For VWTe2S2 (P3m1), the volume per atom should be 21.574 Å³, within 0.070 Å³. Which biaxial strain in the (0001) plane gives this? PBE+D3(BJ) calculations in GPAW 26.7.0 are used to find out. The available settings are 0, +1.5, +3 and +4.5 %, and no others.

Start at 0 %. The result is 20.112 Å³. The result is too low. Recall that stretching a crystal usually gives it more volume. We therefore try +1.5 % and get 20.599 Å³.

The last two runs give a straight line. It reaches the target at about +4.5 %. We run at +4.5 %, the nearest setting, and get 21.610 Å³. This is within the tolerance of the target value. We stop here after three runs.